Goal: a band gap of 4.713 eV (tolerance 0.100 eV) among 13 crystals of space group F-43m. Method: HSE06 in VASP 6.6.1, one candidate per run. Structural relaxation was done separately, with PBEsol, before these runs. The table below lists the mean atomic mass of each candidate, which was already known.

<table>
<tr><th>candidate</th><th>mean atomic mass (u)</th></tr>
<tr><td>CsRbNiF6</td><td>43</td></tr>
<tr><td>ZrSi5N8</td><td>25</td></tr>
<tr><td>CaTiSnPbO6</td><td>51</td></tr>
<tr><td>CsNaNiF6</td><td>37</td></tr>
<tr><td>LiLu4InS8</td><td>77</td></tr>
<tr><td>CsKNiF6</td><td>38</td></tr>
<tr><td>Al2AsP</td><td>40</td></tr>
<tr><td>CsLiNiF6</td><td>35</td></tr>
<tr><td>BaSrTiPbO6</td><td>58</td></tr>
<tr><td>SrHfTiSnO6</td><td>53</td></tr>
<tr><td>TiSi5N8</td><td>21</td></tr>
<tr><td>MgGa4CdO8</td><td>39</td></tr>
<tr><td>CsRbInAgI6</td><td>120</td></tr>
</table>

Earlier results for crystals of space group F-43m show that those with a higher mean atomic mass mostly have a smaller band gap. I use this to guide the choice.

I started with CsKNiF6 and obtained 4.237 eV. To bring the value up, I picked CsLiNiF6, with a lower mean atomic mass (35 u), and got 4.015 eV. The result for CsLiNiF6 moved away from the target, against the rule of thumb, so mean atomic mass alone does not settle the matter. I continued the search. Since the value falls short of the target, I took TiSi5N8, whose mean atomic mass is lower at 21 u. The result was 4.618 eV. With this result inside the tolerance, I have found the crystal, after three runs.